The target is a work function of 4.3 eV, with a tolerance of 0.1 eV, among 9 films that contain tungsten. Each candidate is calculated in turn with LDA in the unnamed code. From earlier calculations, the candidates have the following values of the mean nearest-neighbour distance.

| candidate | crystal structure | film | mean nearest-neighbour distance (Å) |
|---|---|---|---|
| CoRe2W(10-10) | – | 9 Å, W at the surface | 2.577 |
| WMo2C3(11-20) | P-6m2 | 8.6 Å | 2.106 |
| TiWC2(11-20) | R-3m | 9.1 Å | 2.078 |
| WB(110) | I4_1/amd | 4.4 Å | 2.022 |
| Ti2Ta3WSi6(100) | – | 10 Å, W at the surface | 2.507 |
| TaW(100) | Cmmm | 6.4 Å | 2.623 |
| WMo2(10-10) | CdI2 type | 7.6 Å | 2.556 |
| TiW(100) | Cmmm | 7.8 Å | 2.595 |
| WSiGe(010) | Cmmm | 4.0 Å | 2.532 |

The choice of candidates follows a pattern seen in earlier results for films that contain tungsten: a larger mean nearest-neighbour distance mostly comes with a smaller work function.

The first candidate is TiWC2(11-20), and its work function comes out as 4.5 eV. Too high. The search turns to WMo2C3(11-20), whose mean nearest-neighbour distance of 2.106 Å is larger, and finds 4.7 eV. This does not fit the rule of thumb: the result for WMo2C3(11-20) is further from the target, showing that mean nearest-neighbour distance alone does not settle it. The search continues. Since the value is above the target, a candidate with a larger mean nearest-neighbour distance is chosen: Ti2Ta3WSi6(100), at 2.507 Å. Its result is 4.6 eV. With the result too high, TaW(100) follows, having a larger mean nearest-neighbour distance of 2.623 Å. It gives 4.3 eV. Here the search is complete. This is the crystal that matches 4.3 eV.